### Finding a target estimated Vickers hardness among crystals of three elements

Calculations with LDA in CP2K 2026.2 are used to identify which of 14 crystals of three elements has an estimated Vickers hardness of 23.5 GPa, to within 0.3 GPa. They are done one candidate at a time. Earlier calculations give the bulk modulus for each candidate, as shown below.

```json
[
  {"candidate": "Ga2AsP", "structure": "R3m", "bulk modulus (GPa)": 81.2},
  {"candidate": "GaInSb2", "structure": "P-4m2", "bulk modulus (GPa)": 50.4},
  {"candidate": "Si5Ge2C", "structure": "P-42m", "bulk modulus (GPa)": 108.4},
  {"candidate": "In2SbAs", "structure": "P-4m2", "bulk modulus (GPa)": 52.2},
  {"candidate": "In4SbP3", "structure": "P-43m", "bulk modulus (GPa)": 62.4},
  {"candidate": "Si6SnC", "structure": "R3m", "bulk modulus (GPa)": 103.4},
  {"candidate": "Al3AsP2", "structure": "P3m1", "bulk modulus (GPa)": 83.6},
  {"candidate": "GaIn2Sb3", "structure": "P3m1", "bulk modulus (GPa)": 48.8},
  {"candidate": "Al3P2N", "structure": "Imm2", "bulk modulus (GPa)": 111.5},
  {"candidate": "Ga4P3N", "structure": "P-43m", "bulk modulus (GPa)": 105.3},
  {"candidate": "Al4AsP3", "structure": "P3m1", "bulk modulus (GPa)": 84.8},
  {"candidate": "InBP2", "structure": "R3m", "bulk modulus (GPa)": 90.5},
  {"candidate": "Ge5SnC6", "structure": "P31m", "bulk modulus (GPa)": 187.6},
  {"candidate": "AlInP2", "structure": "P-4m2", "bulk modulus (GPa)": 79.7}
]
```

For crystals of three elements, earlier results indicate that a higher bulk modulus mostly goes with a higher estimated Vickers hardness, and the choice of candidates is guided by this.

For Al4AsP3, taken first, the result is 6.9 GPa.

The result falls short of the target. The next candidate therefore has a higher bulk modulus: Ge5SnC6 (187.6 GPa), which gives 23.6 GPa.

This crystal is therefore the one that was sought, and the search ends here.